# Setting the in-plane stress of GaAlN2 (P3m1): a search over biaxial strain in the (0001) plane

Target: an in-plane stress of 4.40 GPa for GaAlN2 (P3m1), within 0.90 GPa. Variable: biaxial strain in the (0001) plane. Method: PBEsol in Quantum ESPRESSO 7.5. Runs are available only at -2, -1, +1 and +2 %.

Starting at -1 %, the calculation gives -4.61 GPa. Current result: too low. Because more stretching needs more tensile stress, the search moves to +1 %. Result: 4.27 GPa. The result lies within tolerance. Total: two runs.